For AlN (wurtzite), we seek the strain along [11-20] under uniaxial stress that yields a volume per atom of 10.542 Å³ to within 0.006 Å³, by means of PBE+D3 calculations in CP2K. The search is restricted to the discrete settings -0.75, 0, +0.75 and +1.5 %.

Starting at 0 %, we obtain 10.461 Å³. The present value is too low. Because stretching a crystal usually gives it more volume, the appropriate next setting is +1.5 %, and this yields 10.541 Å³. With 10.541 Å³ at +1.5 %, the target is met after two runs.